**Finding the shear strain between [110] and [001] that gives Mg2FeH6 (Fm-3m) a chosen mean nearest-neighbour distance**

For Mg2FeH6 (Fm-3m), we search for the shear strain between [110] and [001] that brings the mean nearest-neighbour distance to 1.7051 Å, accepting any result within 0.0007 Å. All runs use WC in GPAW. Runs are available at 0, +2.25, +4.5 and +6.75 % and at no other settings.

At 0 %, the starting point, the calculation yields 1.7099 Å.

With the first run at a limit of the range and its value too high, the remaining choices all lie on one side. The run at +4.5 % yields 1.7008 Å.

Drawing a straight line through the last two points puts the target near +2.4 %. We run the closest available setting, +2.25 %, and obtain 1.7053 Å.

This is within the tolerance, so the search is complete.